**Selecting from strontium-doped crystals by substitution energy**

Among 9 strontium-doped crystals, we looked for a substitution energy of 2.0 eV, within 0.2 eV. The substitution energy was computed with r2SCAN+rVV10 in the unnamed code for one candidate at a time.

Earlier calculations give the change in volume per atom of every candidate. These values are listed below.

```
candidate   crystal structure                      defect  change in volume (%)
MgVO2                    C2/m  Sr-doped, cell of 32 atoms                 4.948
Ba2MgAs2               Cmc2_1  Sr-doped, cell of 30 atoms                −0.964
K2PdCl4                P4/mmm  Sr-doped, cell of 28 atoms                −2.126
InSe                    P-6m2  Sr-doped, cell of 32 atoms                 2.439
BaTiO3                   P4mm  Sr-doped, cell of 40 atoms                −1.013
CaAl2Ni3               P6/mmm  Sr-doped, cell of 36 atoms                 0.951
PbTiO3                   P4mm  Sr-doped, cell of 40 atoms                 8.757
LaYO3                     R32  Sr-doped, cell of 30 atoms                 1.612
Ba3HfTi2O9               Pmm2  Sr-doped, cell of 30 atoms                −1.289
```

Among strontium-doped crystals, a larger change in volume per atom mostly goes with a higher substitution energy, according to earlier results. This trend guided the search.

The first calculation, for Sr-doped CaAl2Ni3, gives 0.5 eV.

To raise the result, we chose Sr-doped InSe, whose change in volume per atom is larger (2.439 %). This gives −0.5 eV.

For Sr-doped InSe, the value went the wrong way. The change in volume per atom alone does not decide the result. To raise the result, we chose Sr-doped MgVO2, whose change in volume per atom is larger (4.948 %). This gives 1.9 eV.

The result is within the tolerance, so the search ends with this crystal after three runs.